Among 11 tin-doped crystals, we search for a maximum gap near the Fermi level of 0.68 eV, with a tolerance of 0.07 eV. The maximum gap near the Fermi level is calculated for one candidate after another, with PBEsol in the unnamed plane-wave code. Below is the distance to the site's neighbours of each candidate. These numbers are from earlier calculations.

```
candidate  crystal structure                             defect  mean distance to neighbours (Å)
Al3Ga2As5                R3m         Sn-doped, cell of 30 atoms                             2.65
ScAlIn2O6                 R3         Sn-doped, cell of 40 atoms                             2.10
Sc2GaInN4               R-3m         Sn-doped, cell of 32 atoms                             2.21
Y2ScInN4                C2/m         Sn-doped, cell of 32 atoms                             2.29
BaLaAlS4              P2_1/m         Sn-doped, cell of 28 atoms                             2.47
RuP3                     P-1         Sn-doped, cell of 48 atoms                             2.45
InBiS3                     –  Sn-doped, sheet, cell of 35 atoms                             2.73
ScZnInO4                 R3m         Sn-doped, cell of 28 atoms                             2.16
PbSb2O6                P-31m         Sn-doped, cell of 54 atoms                             2.07
Al2GaInO6                 R3         Sn-doped, cell of 40 atoms                             2.09
Ba3Nb2O8                R-3m         Sn-doped, cell of 26 atoms                             1.95
```

For tin-doped crystals, earlier results show that the distance to the site's neighbours and the maximum gap near the Fermi level mostly move in opposite ways. So a larger distance to the site's neighbours points to a smaller maximum gap near the Fermi level. I chose candidates with this in mind. We start with Sn-doped ScAlIn2O6. The result is 2.29 eV. That value is too high. We move to a larger distance to the site's neighbours and take Sn-doped BaLaAlS4, whose distance to the site's neighbours is 2.47 Å. The result is 1.19 eV. A linear estimate from the last two results gives a distance to the site's neighbours of about 2.64 Å. Sn-doped Al3Ga2As5 is the closest of the remaining candidates, with 2.65 Å. It gives 0.66 eV. The value is close enough to 0.68 eV. This crystal is the answer.